The aim of this search is to find which of 10 films that contain chlorine has an electron affinity of 1.93 eV, within 0.10 eV. The electron affinity is calculated with LDA in VASP 6.6.1 for one candidate at a time. The following table collects the mean nearest-neighbour distance of every candidate, taken from earlier calculations.

\begin{tabular}{lrrr}
\hline
candidate & crystal structure & film & mean nearest-neighbour distance (Å) \\
\hline
LaCl3(0001) & P6\_3/m & 10.8 Å & 2.7932 \\
CsCl(110) & – & 8 Å, Cs at the surface & 3.4142 \\
CsTl2Cl3(110) & – & 8 Å, Tl at the surface & 3.2601 \\
Li3ICl2(100) & I4/mmm & 7.8 Å & 2.4538 \\
CaMoS2Cl(100) & I-4m2 & 7.6 Å & 2.4056 \\
Si3Cl(0001) & – & 10 Å, H-capped, Cl at the surface & 2.1987 \\
InAuCl2(001) & – & 9 Å, Au at the surface & 2.4172 \\
Cs2ICl(10-10) & R-3m & 10.1 Å & 3.3458 \\
K2BrCl(11-20) & R-3m & 4.4 Å & 2.9447 \\
InCl(001) & – & 9 Å, In at the surface & 2.7751 \\
\hline
\end{tabular}

Among films that contain chlorine, earlier results show that those with a larger mean nearest-neighbour distance mostly have a smaller electron affinity. This trend guided the choice of candidates.

As a starting point, CaMoS2Cl(100) is calculated, giving an electron affinity of 5.05 eV. Since the result lies above the target, the next candidate should have a larger mean nearest-neighbour distance. This is Cs2ICl(10-10), with 3.3458 Å, and its calculation gives 1.92 eV. The result agrees with the target of 1.93 eV within the tolerance, and the search among the crystals ends here.